Using VASP 6.6.1 with r2SCAN, I searched for the biaxial strain in the (0001) plane at which the in-plane stress of In4SeSO4 (P-6m2) comes to −2.1 GPa, within 0.2 GPa. The settings we could run are -1, -0.5, +0.5 and +1 %. Nothing in between was computed.

At +0.5 % the result is 1.1 GPa. More stretching needs more tensile stress. Given that the value is too high, −0.5 % is the sensible next setting, and it gives −1.1 GPa. A straight line through the last two runs reaches the target at about −0.95 %. The nearest available setting is −1 %, which gives −2.2 GPa. Good enough. The search ends here, after three runs in total.